### Finding a crystal with a given band gap among crystals that contain aluminium

Using HSE06@PBE in GPAW 26.7.0, we calculate the band gap of 11 crystals that contain aluminium one at a time until we find one that reaches 3.44 eV within 0.20 eV. The starting point for these calculations was a set of structures already relaxed with r2SCAN. For each candidate the mean atomic mass is already known, as the following table shows.

```
candidate     structure  mean atomic mass (u)
Al2SbAs           P-4m2                  62.7
AlIn3N4              Pc                  53.4
Al4SbP3              Cm                  40.3
La2YAlO6           P2_1                  49.0
AlSb        zinc blende                  74.4
TaAlSiGeO8        I-4m2                  36.4
LaAl2InO6           R32                  40.4
Al2Ga3InP6           Cm                  47.0
Zn2AlGa3O8         R-3m                  35.4
CaZrAl2O6        P4/mmm                  28.1
InAlN2             C2/m                  42.5
```

Since earlier results for crystals that contain aluminium mostly pair a higher mean atomic mass with a smaller band gap, we can use the mean atomic mass to steer the search among these candidates.

We start with Zn2AlGa3O8, whose band gap comes out as 4.66 eV. As the last result is too high, we pick Al2Ga3InP6, whose mean atomic mass of 47.0 u is higher, and find 2.12 eV. The straight line through the two most recent results reaches the target at a mean atomic mass of about 41.0 u. Choosing the nearest remaining crystal, LaAl2InO6 with 40.4 u, we find 3.41 eV. That falls within the tolerance, so the search ends here with this crystal after three runs.